# Finding the biaxial strain in the (0001) plane at which TiSiC2 (P3m1) attains a chosen volume per atom

The aim here is to find at which biaxial strain in the (0001) plane the volume per atom of TiSiC2 (P3m1) comes to 12.06 Å³, within 0.03 Å³. I answer this with MACE-MPA-0 calculations in MACE 0.3.16. Calculations can be carried out only at the following settings: -1, 0, +1 and +2 %.

The initial calculation at 0 % resulted in 11.84 Å³. It is known that stretching a crystal usually gives it more volume. As my value so far was too low, I moved to +1 %, where the calculation gave 11.98 Å³. The last two runs, joined by a straight line, point to about +1.6 %. At +2 %, the closest available setting, I obtained 12.12 Å³. Neither +1 % nor +2 % brought the result within the tolerance, although these adjacent settings bracket the target of 12.06 Å³. The best of the two is +2 %, at 12.12 Å³. By linear interpolation, the target would be met at approximately +1.6 %.

All runs described above are collected below in the order in which they were made.

| strain (%) | volume per atom (Å³) |
|---|---|
| 0 | 11.84 |
| 1 | 11.98 |
| 2 | 12.12 |